**Target mean nearest-neighbour distance of Si3Ge2SnC2 (Amm2): search over pressure**

At which pressure does the mean nearest-neighbour distance of Si3Ge2SnC2 (Amm2) reach 2.042 Å, within 0.002 Å? This is determined by calculations with SCAN in VASP 6.6.1. No settings other than 0, 1.5, 3 and 6 GPa were considered in the calculations.

First, a run at 0 GPa is performed, giving 2.071 Å. The next run used 3 GPa, which gave 2.056 Å. This setting was chosen on the side indicated by physics, since pressure usually brings the atoms closer together and the preceding value was too high.

The target is estimated at about 5.8 GPa by a straight line through the two latest runs. The nearest setting that can be used is 6 GPa, and it gives 2.041 Å. The target 2.042 Å is thereby reached within the tolerance, and no further runs were made.